Finding the biaxial strain in the (001) plane that gives Mn2ZnO4 (Imma) the wanted volume per atom

We want the biaxial strain in the (001) plane at which Mn2ZnO4 (Imma) has a volume per atom of 11.416 Å³, to within 0.007 Å³. To find it we run PET-OMat-S in UPET at several settings. The setup allows runs at -1, -0.5, 0, +0.5 and +1 % and at nothing in between.

At 0 % the result is 11.346 Å³. Our last value was too low, and since stretching a crystal usually gives it more volume, we know where to look next. The run at +1 % gives 11.416 Å³. That meets the target of 11.416 Å³ within the tolerance, so no further runs are needed.